# Adjusting biaxial strain in the (001) plane to reach a chosen strain normal to the plane in ZrTiO4 (P2/c)

Goal: a strain normal to the plane of −2.81 % (tolerance 0.30 %) for ZrTiO4 (P2/c), by adjusting the biaxial strain in the (001) plane. Method: rigid-ion Morse in LAMMPS. Calculations can be carried out at -2.4, -1.2, +1.2 and +2.4 % and at no other setting.

I started at +1.2 % and obtained −1.58 %. So far the result is too high. It is known that a crystal that is stretched in a plane usually gets thinner across it. On that basis I continued with +2.4 %, which gave −2.91 %. The result lies within the tolerance of the target, so no further runs are needed.